The aim of this numerical experiment is to find, among 14 crystals of space group Imm2 that contain sulfur, one whose formation energy is -0.88 eV/atom within 0.02 eV/atom. The formation energy is calculated with rev-vdW-DF2 in VASP 6.6.1, one candidate at a time. For each candidate, the volume per atom is already known from previous calculations, as the table shows.

| candidate | volume per atom (Å³) |
|---|---|
| W3MoS8 | 18.0 |
| WMo3S8 | 17.9 |
| TaW3S8 | 18.2 |
| VW2SnS8 | 18.9 |
| Ta3NbS8 | 19.0 |
| Sn4SeS3 | 24.8 |
| WMoTe3S | 23.6 |
| W2SeS3 | 18.7 |
| ReMo3S8 | 17.7 |
| WSeS | 19.3 |
| NbW3S8 | 18.2 |
| Pb4SeS3 | 26.7 |
| Zn4SeS3 | 19.4 |
| VReMo2S8 | 17.5 |

Among crystals of space group Imm2 that contain sulfur, a larger volume per atom has in earlier results mostly gone together with a higher formation energy. The search uses this to decide which candidate to try.

The search starts with TaW3S8, whose formation energy is calculated to be -1.02 eV/atom.

Since the result lies below the target, we turn to a crystal with a larger volume per atom, namely WSeS at 19.3 Å³. It gives -0.76 eV/atom.

The straight line through the last two results hits the target near 18.8 Å³ in volume per atom. Of the crystals left, VW2SnS8 is nearest, with 18.9 Å³. It comes out at -0.70 eV/atom.

For VW2SnS8 the result departs from the target instead of approaching it, so the volume per atom cannot be all that matters. The search goes on from here. Because the last result is too high, we move to W2SeS3, whose volume per atom of 18.7 Å³ is smaller. The calculation yields -0.86 eV/atom.

Since the value falls inside the tolerance, the search ends here with this crystal as the one sought.